# A wanted formation energy among crystals that contain tungsten

Question: which of 9 crystals that contain tungsten reaches a formation energy of -0.3434 eV/atom, within 0.0200 eV/atom? I answer it one calculation at a time, with r2SCAN in VASP 6.6.1.

Known mean nearest-neighbour distances of the candidates, from earlier calculations:

```
candidate  structure  mean nearest-neighbour distance (Å)
TaW2MoSi8       P2/m                                2.616
Ru3WO8          P2/m                                1.932
CuWS4            P-1                                2.234
ReWMoSe9        P3m1                                2.291
IrRu5WMo        Amm2                                2.681
Ta2W3N5           Cm                                2.193
W2MoC3            Cm                                2.197
RhW           P4/mmm                                2.729
TaW5            Cmmm                                2.740
```

For crystals that contain tungsten, I know from earlier results that the formation energy is mostly higher when the mean nearest-neighbour distance is larger. I pick candidates accordingly.

First candidate: IrRu5WMo. Result: -0.1465 eV/atom. The result is above the target, so the next pick has a smaller mean nearest-neighbour distance. That is TaW2MoSi8, with 2.616 Å, and it gives -0.3514 eV/atom. That matches -0.3434 eV/atom, so the search ends here.